## SiO2 (P3_121): the thickness of a film with (0001) faces that gives the wanted band gap

Calculations with HSE06@PBE in GPAW are used to find the thickness of a film with (0001) faces at which SiO2 (P3_121) has a band gap of 5.542 eV, to within 0.010 eV. The crystal structures had been relaxed beforehand with PBE. Calculations are available for 5.5, 7.4, 9.2 and 11 Å only.

The search is started at 7.4 Å, which gives 5.407 eV.

With the value too low and only one run available, the direction is unknown. A second run is therefore made at 11 Å, giving 5.545 eV. The target is thus met within the tolerance after two runs.